The question here is which thickness of a film with (11-20) faces brings the mean nearest-neighbour distance of ScAlN2 (R3m) to 1.9040 Å, within 0.0010 Å. We answer it with PBE calculations in CP2K 2026.2. The possible settings are 6.6, 8.2, 9.8 and 11.5 Å. Runs at other values are not an option.

To begin with, a run at 9.8 Å gives 1.9243 Å.

It is too high so far, but one run alone cannot tell us which way to move. A second run at 6.6 Å gives 1.9043 Å. This is close enough to the target of 1.9040 Å, and the search stops.